### Screening crystals of three elements for a target density

Candidates come from a set of 10 crystals of three elements, and r2SCAN calculations in the unnamed plane-wave code give the density of each in turn until one reaches 5.57 g/cm³, within 0.20 g/cm³. For all candidates, the mean atomic mass is available beforehand, as listed below.

| candidate | mean atomic mass (u) |
|---|---|
| SrCuN (P6_3/mmc) | 55.06 |
| Ni5AuSn6 (R-3) | 100.22 |
| Al14NiPt (Cmmm) | 39.47 |
| BaFe2As2 (I4/mmm) | 79.77 |
| In2CuIr (P4/mmm) | 121.35 |
| AgPO3 (Fd-3m) | 37.37 |
| ZnCuS2 (P3m1) | 48.26 |
| CsSeO4 (I4_1/amd) | 45.98 |
| Ti3CN2 (I4/mmm) | 30.60 |
| CoNi2Cu2 (R3m) | 60.68 |

Among crystals of three elements, a higher mean atomic mass mostly goes with a higher density, according to earlier results. The search uses this to choose among the candidates.

We start with BaFe2As2, which gives 6.80 g/cm³.

Since the value is too high, the next choice is SrCuN, with a lower mean atomic mass of 55.06 u. The calculation returns 6.06 g/cm³.

We next calculate Al14NiPt, whose mean atomic mass of 39.47 u lies nearest to the estimate of about 38.70 u from a straight line through the last two results. It gives 4.33 g/cm³.

The last two results suggest, by a linear estimate, a mean atomic mass of about 50.64 u, so the next candidate is ZnCuS2 (48.26 u). Its result is 4.35 g/cm³.

After four runs, the search stops without a crystal that meets the target of 5.57 g/cm³. The trend in the results and the guiding rule point to mean atomic mass between 48.26 u and 55.06 u. No remaining candidate lies in that interval. SrCuN comes closest, with 6.06 g/cm³.